## Search for the shear strain between [010] and [100] that gives PdPtSn2 (Pmn2_1) a target mean nearest-neighbour distance

At which shear strain between [010] and [100] does PdPtSn2 (Pmn2_1) have a mean nearest-neighbour distance of 2.7052 Å? A deviation of up to 0.0002 Å is accepted. The search uses PET-OMat-S calculations run in UPET. Runs are possible only at the following settings: 0, +1.5, +3 and +4.5 %.

The first run is made at +3 %. It gives 2.7007 Å. This value is too low. One run does not show which way to go. A second run is therefore made at +1.5 %. It gives 2.7052 Å. The target of 2.7052 Å is met within the tolerance. The search stops here.